Search among crystals that contain titanium for a target density

This section searches 15 crystals that contain titanium for a density of 5.4 g/cm³, within 0.2 g/cm³. Calculations are done individually with VASP 6.6.1, using PBE. Known values of the mean atomic mass for all candidates are given in the following table.

| candidate | structure | mean atomic mass (u) |
|---|---|---|
| TiSi3O8 | C2/m | 22 |
| SrTiO3 | P6_3/mmc | 37 |
| BaTiGe | P4/nmm | 86 |
| TiSi | rock salt | 38 |
| KTi2FeO6 | P4/mmm | 29 |
| ZrTi2Si2Ge | Cmmm | 53 |
| TiCu2Ag | Heusler | 71 |
| Mg2TiSnO6 | Pmm2 | 31 |
| Ti2CN | Cmmm | 30 |
| Ti3AuC | Pm-3m | 71 |
| TiNb3Ru8 | P-4m2 | 95 |
| Zr2TiN3 | I4/mmm | 45 |
| BaSr2Ti3O9 | P-3m1 | 40 |
| Ti3Sn | Cmcm | 66 |
| TiAs | NiAs type | 61 |

For crystals that contain titanium, earlier results indicate that a higher mean atomic mass mostly goes with a higher density. The next candidate is chosen on this basis.

For TiSi3O8, the first candidate, the calculated density is 4.1 g/cm³. Below target. Next is TiSi, with a higher mean atomic mass (38 u). Result: 3.8 g/cm³. TiSi moved the result away from the target. The mean atomic mass is evidently an incomplete guide, and the search continues. Since the value is below the target, TiAs is chosen next for its higher mean atomic mass of 61 u. It yields 5.7 g/cm³. A straight line through the last two results puts the target at a mean atomic mass of about 57 u. Of the remaining candidates, ZrTi2Si2Ge comes nearest (53 u), and it gives 5.3 g/cm³. This meets the target of 5.4 g/cm³, so the search ends with this crystal after four runs.